With AM05 in SIESTA, the density of 10 crystals that contain bromine is calculated in turn to find one within 0.08 g/cm³ of 3.44 g/cm³.

For all candidates the mean atomic mass is known beforehand:

| candidate | mean atomic mass (u) |
|---|---|
| PbBr2 (rutile) | 122.34 |
| Cs2IBr (P4/mmm) | 118.16 |
| CsBr (CsCl type) | 106.41 |
| Cs4IBr3 (Im-3m) | 112.28 |
| CsLiBr2 (P4/mmm) | 74.91 |
| Ca2SbBr (P-6m2) | 70.45 |
| Ag2SnBr4Cl2 (I4/mmm) | 80.55 |
| CuAgBr2 (P-4m2) | 82.81 |
| SrSbBr (Fdd2) | 96.43 |
| CsTl3Pb4Br12 (Pm) | 126.68 |

Earlier results for crystals that contain bromine show that those with a higher mean atomic mass mostly have a higher density. This guides the choice. The search starts with CsLiBr2: 3.18 g/cm³. Too low. Moving to a higher mean atomic mass, the next candidate is CuAgBr2 (82.81 u), which yields 5.26 g/cm³. A linear estimate from the last two results points to a mean atomic mass of about 75.90 u. The nearest remaining candidate is Ag2SnBr4Cl2, at 80.55 u, which gives 4.90 g/cm³. No untried candidate has a mean atomic mass between 74.91 u and 80.55 u, the range indicated by the results and the search rule. The search therefore ends without a hit. Of the crystals tried, CsLiBr2 came closest, at 3.18 g/cm³.